### Finding the strain along [0001] under uniaxial stress that gives Ni3Sn2S2 (R-3m) a chosen density

We seek the strain along [0001] under uniaxial stress at which Ni3Sn2S2 (R-3m) has a density of 6.94 g/cm³, to within 0.01 g/cm³, and we use MACE-MPA-0 in MACE to find it. The calculations cover only the settings -2.4, -1.2, 0, +1.2 and +2.4 %.

A first calculation at 0 % returns 6.90 g/cm³.

So far the value is too low. Given that stretching a crystal usually lowers its density, the search turns to -2.4 %, where the calculation yields 6.94 g/cm³.

Here the result reaches the target of 6.94 g/cm³ within the tolerance, and the search ends.